Finding the pressure that gives a target mean nearest-neighbour distance for Pt (fcc)

Question: at what pressure does the mean nearest-neighbour distance of Pt (fcc) reach 2.7559 Å, within 0.0010 Å? I answered this with EAM calculations in LAMMPS. The setting can only take the values 0, 2.5, 5 and 10 GPa.

A first run at 0 GPa yields 2.7719 Å. Current result: too high. Pressure usually brings the atoms closer together, so the correction points one way, and 2.5 GPa is the next run. It gives 2.7639 Å. A straight line through the last two runs hits the target at about 5.0 GPa. The nearest available setting is 5 GPa, which gives 2.7563 Å. That is within the tolerance of the target, so the search stops here after three runs.